# Finding a set band gap among crystals of space group Pm that contain arsenic

Which of 10 crystals of space group Pm that contain arsenic has a band gap of 0.686 eV, within 0.040 eV? Runs with r2SCAN in GPAW test one candidate at a time.

The mean atomic mass is already known for each candidate:

```
candidate    mean atomic mass (u)
Al4Sb2AsP                    57.2
In4Sb2AsP                   101.1
Cd2GeSnAsP3                  73.0
Al6Sb2AsP3                   47.8
Ga4Sb2AsP                    78.5
AlGa2InAs4                   72.6
Al6SbAs2P3                   43.9
Al2Ga2AsP3                   45.2
In3SbAsP                     95.4
AlIn5As5N                    82.5
```

The choice uses a trend seen before in crystals of space group Pm that contain arsenic. Crystals of this kind with a higher mean atomic mass mostly have a smaller band gap. The first candidate, In3SbAsP, gives 0.000 eV. This is too low. The next choice is AlGa2InAs4, whose mean atomic mass is lower, at 72.6 u. It gives 0.680 eV. The result is within the tolerance. This crystal is the answer. The search took two runs.